# Finding the pressure that gives HfSnPb2O6 (P4/mmm) a set lattice parameter a

The aim is to find the pressure that gives HfSnPb2O6 (P4/mmm) a lattice parameter a of 4.0434 Å, to within 0.0030 Å. We run calculations with LDA in SIESTA to find it. Only the following settings are possible for the runs: 0, 2.5, 5 and 10 GPa.

We begin with a run at 2.5 GPa. It gives 4.0627 Å.

It is known that pressure usually shortens the lattice parameters. The current value is too high, so the next setting was 5 GPa. This run gave 4.0454 Å.

This is within the tolerance of the target, so the search ends.